I am looking for a crystal among 11 crystals that contain zirconium whose minimum direct gap is 2.6 eV, within 0.1 eV. Each candidate is calculated in turn with GLLB-SC in GPAW 26.7.0. Structural relaxation was done beforehand with r2SCAN+D3(BJ).

The candidates and their known mean atomic masses are:

| candidate | structure | mean atomic mass (u) |
|---|---|---|
| ZrS3 | P2_1/m | 46.9 |
| ZrHf4Se10 | C2/m | 106.3 |
| ZrSn3Se4S4 | P-3m1 | 74.3 |
| ZrSn2Se3S3 | Cm | 73.5 |
| ZrSeS | C2/m | 67.4 |
| ZrCl4 | P2/c | 46.6 |
| ZrHf4Se10 | P-3m1 | 106.3 |
| ZrPtS4 | P2/m | 69.1 |
| ZrBr4 | P2/c | 82.2 |
| ZrHfTiS6 | R3 | 56.7 |
| ZrHfSe3S | Cm | 89.8 |

Among crystals that contain zirconium, the mean atomic mass and the minimum direct gap have mostly moved in opposite directions in earlier results: where the mean atomic mass is higher, the minimum direct gap is usually smaller. The search uses this as a guide.

I start with ZrHfSe3S, which gives 1.2 eV. Too low, so I pick ZrSeS, whose mean atomic mass is lower at 67.4 u. Its result is 1.6 eV. The value falls short, so I move to ZrHfTiS6, where the mean atomic mass is lower (56.7 u). It gives 1.9 eV. Since the value is too low, a lower mean atomic mass is needed. ZrS3 has 46.9 u and gives 2.3 eV. That is too low, so the next candidate should have a lower mean atomic mass: ZrCl4, with 46.6 u. It gives 6.0 eV. Summary after five runs: the search found no crystal. With 2.6 eV as the target, the search rule and the results in hand place the wanted mean atomic mass between 46.6 u and 46.9 u, and no remaining candidate has a value there. The closest result was 2.3 eV, for ZrS3.